**Dependence of the volume per atom of CuInS2 (I-42d) on the biaxial strain in the (100) plane**

The question here is which biaxial strain in the (100) plane gives CuInS2 (I-42d) a volume per atom of 20.62 Å³, within 0.02 Å³. It is answered by a series of PBEsol calculations in the unnamed plane-wave code. Calculations are available only at the settings -3, -2, -1 and 0 %.

The initial run is made at −3 % and gives 20.31 Å³. At this stage the value was too low. It is known that stretching a crystal usually gives it more volume. The search therefore turned to −1 %, and the result was 20.61 Å³. The result falls within the tolerance, which ends the search after two runs.